Calculations with MACE-MPA-0 in MACE were made, one candidate at a time, to find which of 15 crystals that contain barium had an elastic constant C11 of 94 GPa within 10 GPa. Values of the mean nearest-neighbour distance from earlier calculations are given below for all candidates.

```
candidate           mean nearest-neighbour distance (Å)
BaNbAsO6 (P312)                                  1.9869
BaBe3O4 (P-62c)                                  1.7427
BaSrOsO4 (I4mm)                                  2.1789
Ba3Ru2O7 (I4/mmm)                                2.2252
Ba4PbO5 (I4/m)                                   2.7307
BaPbO2 (R-3m)                                    2.3118
BaTe (rock salt)                                 3.5413
Ba3ZrTi2O9 (P-3m1)                               2.1859
Ba4CaO5 (I4/m)                                   2.5917
BaSrTa2O6 (P4/mmm)                               2.2083
BaCaTa2O6 (P4/mmm)                               2.1908
Ba2CdOsC6 (Fm-3m)                                2.2724
BaMnBiP (I4/mmm)                                 2.8667
Ba4SrO5 (I4/m)                                   2.6811
BaS (rock salt)                                  3.2317
```

For crystals that contain barium, a larger mean nearest-neighbour distance had mostly gone with a lower elastic constant C11 in earlier results, and this was used to decide which candidate to try. First, Ba3ZrTi2O9 was calculated: 286 GPa. The result was too high. Next came BaS, with a larger mean nearest-neighbour distance of 3.2317 Å, which gave 90 GPa. This crystal met the target within the tolerance, so the search ended here.